Here we search for the thickness of a film with (11-20) faces that brings the surface energy of WSiN2 (P3m1) to 1.801 J/m², to within 0.009 J/m². Each trial is a calculation with MACE-MPA-0 in MACE. Only 4.3, 5.8, 7.2 and 8.7 Å are available as settings for the runs, and any answer must be chosen from among them.

The first run is made at 4.3 Å and gives a value of 1.938 J/m². Since the first run sat at the edge of the available settings and its value was too high, all remaining candidates lie on one side. Of these, 7.2 Å comes next, and it gives 1.797 J/m². This is close enough to 1.801 J/m² to count as a match, so no further runs are needed. In total we made two runs.